Among 11 crystals that contain aluminium, which one reaches a bulk modulus of 150.1 GPa within 6.0 GPa? The bulk modulus is calculated for a single candidate at a time, using PET-OMAD-S in UPET.

Earlier calculations provide the formation energy of every candidate. We collect them in the following table.

| candidate | formation energy (eV/atom) |
|---|---|
| Ti2Al2RhRu3 (P4/mmm) | −0.78 |
| AlGa2In3Sb6 (C222) | −0.09 |
| AlGa3In4N8 (Pm) | −0.38 |
| Al5Sb4As (R3m) | −0.16 |
| AlCuRu (I4mm) | −0.18 |
| Al3In3Sb5As (Pm) | −0.11 |
| AlAgSiTe4 (I-4) | −0.18 |
| TaAl7CuMo2 (Cm) | −0.25 |
| Al4GaIn5Sb8As2 (C2) | −0.12 |
| Al2InSbAs2 (P3m1) | −0.22 |
| Al2AsP (P4/mmm) | −0.28 |

Within crystals that contain aluminium, earlier results show the formation energies and bulk moduli mostly moving in opposite directions, with a higher formation energy usually meaning a lower bulk modulus. This is what guides our choice.

For the first candidate, Al3In3Sb5As, the calculation gives 47.2 GPa. Since this falls short, the next candidate should have a lower formation energy. We take AlGa3In4N8, with −0.38 eV/atom, and get 152.9 GPa. Its value matches the target of 150.1 GPa within the tolerance, so this is the crystal the search was meant to find.